### Selecting among crystals of space group P3m1 by effective hole mass

The aim was to identify which of 11 crystals of space group P3m1 had an effective hole mass of 0.665 mₑ within 0.050 mₑ. Candidates were calculated one after the other with rev-vdW-DF2 in Quantum ESPRESSO.

The band gap of each candidate, known from earlier calculations, is listed below.

| candidate | band gap (eV) |
|---|---|
| MgPbS2 | 1.103 |
| W4Se7S | 0.832 |
| SnPbSeS | 0.711 |
| GaInSe2 | 0.297 |
| ZnPbNCl | 1.363 |
| Zr3Hf2Se3S7 | 0.405 |
| Mo2TeSe3 | 0.648 |
| Ca3SnCl8 | 2.500 |
| HgPbS2 | 0.574 |
| Ge3Te2Se | 0.604 |
| W2Mo2TeSe7 | 0.665 |

Among crystals of space group P3m1, a larger band gap had mostly gone with a larger effective hole mass in earlier results, and this was used to select the next candidate.

For ZnPbNCl, calculated first, the effective hole mass came out as 1.153 mₑ. Since the value exceeded the target, the next candidate was chosen with a smaller band gap. The calculation for MgPbS2 (1.103 eV) yielded 0.657 mₑ. This value fell within the tolerance, so the crystal was accepted and the search was concluded.